Calculations with PBEsol in the unnamed plane-wave code, one candidate at a time, are used to find which of 10 crystals of space group P6_3/mmc that contain aluminium has a Young's modulus of 113.05 GPa, allowing 9.00 GPa. For every candidate, the mean nearest-neighbour distance is known from previous calculations, as the following table shows.

```
candidate,mean nearest-neighbour distance (Å)
TiAlMo2C2,2.22
ThAl3,2.85
Ti3Al3C5,2.04
Nb3Al3C5,2.08
Ta2Al3Rh,2.61
Nb2Al3Pt,2.61
Al2Re,2.52
Nb2AlC,2.34
Ta2Al3Ir,2.62
Nb2Al3Ni,2.55
```

In earlier calculations on crystals of space group P6_3/mmc that contain aluminium, a larger mean nearest-neighbour distance has mostly been accompanied by a lower Young's modulus, which gives the search a sensible direction.

The search starts with Nb2Al3Pt, which gives 270.76 GPa.

Being too high, the result points towards a larger mean nearest-neighbour distance, so ThAl3 is tried next. Its mean nearest-neighbour distance is 2.85 Å, and it yields 113.51 GPa.

That falls inside the tolerance, so this is the crystal the search set out to find.